We have 13 crystals of space group Pmm2 that contain phosphorus. We want one with a shear modulus of 22.20 GPa, give or take 0.90 GPa. Each candidate is calculated in turn with PBEsol in VASP. Earlier calculations give the formation energy of each candidate. The table lists these values.

\begin{tabular}{lr}
\hline
candidate & formation energy (eV/atom) \\
\hline
AlIn5As2P4 & -0.2454 \\
B3AsP2 & -0.2880 \\
GaInAsP & -0.2517 \\
Al8As7P & -0.4482 \\
Al2SbP & -0.2852 \\
GaIn3P4 & -0.2380 \\
In4As3P & -0.1918 \\
In4Sb3P & -0.0838 \\
Al4As3P & -0.4646 \\
GaAuAsP & -0.0299 \\
In4SbP2N & -0.0138 \\
Ga4As3P & -0.3298 \\
AlIn5As4P2 & -0.2325 \\
\hline
\end{tabular}

The trend holds within crystals of space group Pmm2 that contain phosphorus. Earlier results link a higher formation energy to a lower shear modulus in most cases. So the formation energy guides the choice.

The first candidate is Al8As7P. Its shear modulus comes out as 40.24 GPa.

Too high. The next choice is Ga4As3P, whose formation energy is higher, at -0.3298 eV/atom. Its result is 45.71 GPa.

Ga4As3P did not behave as the rule of thumb predicts. Its result is further from the target. The formation energy is only part of the picture. We are above the target. We pick a crystal with a higher formation energy. That is GaIn3P4, with -0.2380 eV/atom, and it gives 36.16 GPa.

Drawing a straight line through the last two results gives about -0.1038 eV/atom for the formation energy. Of those left, In4Sb3P (-0.0838 eV/atom) is nearest: 22.72 GPa.

This crystal is the one sought. The search took four runs.